**The biaxial strain in the (0001) plane at which Ga2O3 (R-3c) reaches a chosen mean nearest-neighbour distance**

At which biaxial strain in the (0001) plane does the mean nearest-neighbour distance of Ga2O3 (R-3c) reach 1.8978 Å, within 0.0030 Å? Calculations with PET-MAD-S 1.6 in UPET answer this. The available settings are -3, -1.5, 0, +1.5 and +3 %, and no other values can be run.

Starting at 0 %, we obtain 1.9266 Å. The value so far is too high. Since stretching a crystal usually moves its atoms apart, the next setting to try is -1.5 %, which gives 1.9114 Å.

A straight line through the last two runs reaches the target at about -2.8 %. The nearest available setting is -3 %, which gives 1.8983 Å. This meets the target of 1.8978 Å within the tolerance, and the search ends.